Among 14 films with (110) faces, one with an ionisation energy of 6.49 eV, within 0.10 eV, is sought. Calculations use HSE06@PBE in GPAW, for one candidate at a time. Before these calculations, the structures were relaxed with a different method, PBEsol.

The following table lists the band gap of the candidates. All values come from earlier calculations.

| candidate | crystal structure | film | band gap (eV) |
|---|---|---|---|
| Cs2InAgF6(110) | Fm-3m | 6.4 Å | 4.46 |
| LiAsSe2(110) | C2/m | 16.2 Å | 0.49 |
| Si3Ge2C3(110) | Fmm2 | 9.5 Å | 0.42 |
| Na2HF(110) | P4/mmm | 4.7 Å | 4.74 |
| MgCdSe2(110) | Pmn2_1 | 7.6 Å | 1.87 |
| RbK2Cl3(110) | I4/mmm | 9.5 Å | 6.15 |
| Sr2InPO6(110) | Fm-3m | 5.4 Å | 3.49 |
| BeSe(110) | zinc blende | 10.9 Å | 3.22 |
| SiO2(110) | rutile | 11.8 Å | 5.94 |
| GaAlAs2(110) | Pmn2_1 | 3.6 Å | 0.70 |
| RbInS2(110) | I-42d | 10.4 Å | 3.12 |
| ZrGeTe4(110) | Cmc2_1 | 11.5 Å | 1.11 |
| AlP(110) | zinc blende | 3.9 Å | 3.05 |
| GeS2(110) | I-42d | 13.8 Å | 3.11 |

Among films with (110) faces, earlier results link a larger band gap to a higher ionisation energy in most cases. This guides the search.

We start with GeS2(110). The calculated ionisation energy is 7.41 eV.

This lies above the target. We therefore try MgCdSe2(110), whose band gap is smaller, at 1.87 eV. Its result is 6.13 eV.

This lies below the target. We therefore try AlP(110), whose band gap is larger, at 3.05 eV. Its result is 6.54 eV.

This crystal meets the target of 6.49 eV. No more candidates need testing.